This search runs through 11 crystals that contain sodium, one calculation at a time, until one has an elastic constant C44 of 19 GPa, within 2 GPa. All calculations use SevenNet-l3i5 in SevenNet 0.13.0. For each of the candidates, the mean nearest-neighbour distance is known from previous calculations:

| candidate | structure | mean nearest-neighbour distance (Å) |
|---|---|---|
| Na3CaYSe4 | P-43m | 2.82 |
| NaAlO2 | R-3m | 2.06 |
| Na2VZnO4 | P-6m2 | 1.98 |
| K2Na3F5 | R-3m | 2.46 |
| KNaTa2O6 | P4/mmm | 2.16 |
| NaEuTl2 | P4/mmm | 3.36 |
| NaLi2F3 | I4/mmm | 2.03 |
| NaCuF2 | P4/mmm | 2.28 |
| BaNaZrTaO6 | F-43m | 2.20 |
| NaTaAs2 | R-3m | 2.75 |
| Na2Ca6BiSbO12 | R-3 | 2.18 |

The choice of candidates is guided by what earlier results show for crystals that contain sodium: a larger mean nearest-neighbour distance usually comes with a lower elastic constant C44. The calculation for KNaTa2O6, the first candidate, gives 73 GPa. This is too high, so the next candidate should have a larger mean nearest-neighbour distance: NaEuTl2, with 3.36 Å. It gives 10 GPa. The result is below the target. Turning to a crystal with a smaller mean nearest-neighbour distance, we pick Na3CaYSe4 (2.82 Å) and get 12 GPa. Too low, so we move to a smaller mean nearest-neighbour distance. The choice is NaTaAs2, whose mean nearest-neighbour distance is 2.75 Å, and its result is 20 GPa. With this, the target of 19 GPa is met within the tolerance, and the search among the crystals is over.